For HfNiSi (half-Heusler), we vary the pressure and calculate the density with PET-OMat-S+D3(BJ) in UPET until it meets 9.52 g/cm³, within 0.04 g/cm³. The available runs cover 0, 4, 8 and 16 GPa and no other settings.

We start at 0 GPa and obtain 9.44 g/cm³. The value so far is too low. Since pressure raises the density, the search moves to 4 GPa, which gives 9.66 g/cm³. The search ends without a match. 0 GPa and 4 GPa are adjacent settings whose results enclose the target of 9.52 g/cm³, but neither lies within the tolerance. The best result comes from 0 GPa, which gives 9.44 g/cm³. Interpolating linearly, the target corresponds to about 1.5 GPa.